For Hf2PdH2 (I4/mmm), the volume per atom should reach 12.72 Å³, within 0.01 Å³. The task is to find the biaxial strain in the (001) plane at which this happens. Each run is a PBE calculation in VASP 6.6.1. Results can be computed for -1.5, 0, +1.5 and +3 %, but not for any other setting.

I started at +3 %. This gives 12.77 Å³. So far the result is too high. Since stretching a crystal usually gives it more volume, the next setting should be 0 %. The run with 0 % gives 12.61 Å³. A linear estimate from the last two runs puts the target near +2.1 %. The closest setting I can use is +1.5 %. The result there is 12.72 Å³. The result matches 12.72 Å³ within the tolerance. So the search stops after three runs.